The target is a maximum zone-centre phonon frequency without LO shift of 206 cm⁻¹ for Ti2CdPb (Pmmm), with a tolerance of 1 cm⁻¹. The setting varied is biaxial strain in the (001) plane, and each point is calculated with PBE in VASP 6.6.1. No settings other than -1.5, -0.75, 0, +0.75 and +1.5 % can be run.

At 0 %, the first calculation yields 216 cm⁻¹. The value is above the target. To see the direction of change, the next run is at +0.75 %, which gives 211 cm⁻¹. A linear estimate from the last two points gives about +1.50 %. The closest setting available, +1.5 %, gives 206 cm⁻¹. This is within the tolerance, so the search ends after three runs.